Crystals that contain caesium screened by minimum direct gap

Here the question is which of 10 crystals that contain caesium reaches a minimum direct gap of 4.349 eV, give or take 0.200 eV. The minimum direct gap is computed for one candidate at a time, with PBEsol in FLEUR. The crystal structures used here had been relaxed beforehand with PBE. The table gives the known mean atomic mass of every candidate.

| candidate | structure | mean atomic mass (u) |
|---|---|---|
| Cs2RbYF6 | Fm-3m | 55.42 |
| Cs6I4O | R-3c | 120.10 |
| CsNaCl2 | R-3m | 56.70 |
| CsNbO3 | Amm2 | 54.76 |
| Cs2LiLuCl6 | Fm-3m | 66.04 |
| Cs2GaTlF6 | Fm-3m | 65.39 |
| Cs2InAgCl6 | Fm-3m | 70.12 |
| Cs2NaGaF6 | Fm-3m | 47.25 |
| Cs2IF | R-3m | 102.93 |
| CsMgCl3 | P6_3/mmc | 52.71 |

Among crystals that contain caesium, a higher mean atomic mass has mostly gone with a smaller minimum direct gap in earlier results. This guides which candidate to try next. First, Cs2InAgCl6 is calculated, with a result of 0.912 eV. The result is too low. Going to a lower mean atomic mass leads us to Cs2NaGaF6 (mean atomic mass 47.25 u), with a result of 5.632 eV. A linear estimate from the last two results places the target near a mean atomic mass of 53.47 u. The nearest remaining candidate is CsMgCl3 (52.71 u), which yields 4.948 eV. We next take CsNaCl2, whose mean atomic mass of 56.70 u is closest to the linear estimate of 57.49 u from the last two results. It gives 4.454 eV. This crystal meets the target within the tolerance, and no further candidates need to be checked.